# Selection of a crystal by refractive index among crystals that contain titanium

This section searches 9 crystals that contain titanium for a refractive index of 2.31, within 0.02. Calculations are done individually with VASP, using LDA. Values of minimum direct gap for each candidate, from earlier calculations, are listed below.

```
candidate         structure  minimum direct gap (eV)
BaTiO3                 P4mm                    2.013
Sr2HfTiO6              P4mm                    2.622
Sr2ZrTiO6             Fm-3m                    2.398
TiO2                 P3_221                    3.511
SrTiO3     cubic perovskite                    2.136
CaTi2PbO6             I-42m                    1.757
Ba2ZrTiO6              P4mm                    1.962
TiO2               P4_2/nmc                    2.380
Ba2TiSnO6             Fm-3m                    3.158
```

Earlier results show that refractive indices of crystals that contain titanium mostly fall as their minimum direct gaps rise. The choice of candidates follows this.

Starting with CaTi2PbO6, the result is 2.74. The result exceeds the target. The next candidate has a larger minimum direct gap: Sr2HfTiO6 (2.622 eV), which gives 2.24. From a straight line through the two most recent results, the target lies at a minimum direct gap of about 2.501 eV. The next run is therefore Sr2ZrTiO6 (minimum direct gap 2.398 eV), giving 2.31. The result matches the target, which identifies this crystal as the one sought and ends the search.